The question is which of 12 crystals that contain oxygen has a band gap of 2.87 eV, to within 0.20 eV. Candidates are calculated one after the other with LDA in VASP 6.6.1. The formation energy of every candidate is known from earlier calculations. The following table collects these values.

```
candidate            formation energy (eV/atom)
Ca2ZrTiO6 (I4/m)                         -3.611
SrZrTiPbO6 (I-4)                         -3.199
Sr2CaPb3O9 (Cmmm)                        -1.926
Li2TaVO6 (R3)                            -2.837
CdCuO2 (P3m1)                            -0.839
TiNbO4 (Cmmm)                            -3.219
Lu2Si3O9 (P6_3/mcm)                      -3.429
BaSrTi2O6 (Fm-3m)                        -3.556
SrCaSn2O6 (Imm2)                         -2.635
LaYMgO4 (I4mm)                           -3.547
Ca2TiRuO6 (P4/mmm)                       -2.852
MgO (rock salt)                          -3.135
```

Earlier work on crystals that contain oxygen links the formation energy to the band gap inversely. Where the formation energy is higher, the band gap mostly falls. This guides the selection.

1. First, Sr2CaPb3O9 is examined. Its band gap is 0.00 eV.
2. The value falls short of the target, so the search moves to a lower formation energy. The next candidate, TiNbO4, has -3.219 eV/atom. It yields 0.00 eV.
3. Since the result is too low, a candidate with a lower formation energy is chosen. BaSrTi2O6 has a formation energy of -3.556 eV/atom and gives 1.76 eV.
4. The target lies above this value. The next crystal should have a lower formation energy, and Ca2ZrTiO6, at -3.611 eV/atom, is chosen. Its result is 2.86 eV.

This crystal meets the target of 2.87 eV within the tolerance. Four runs were needed in total.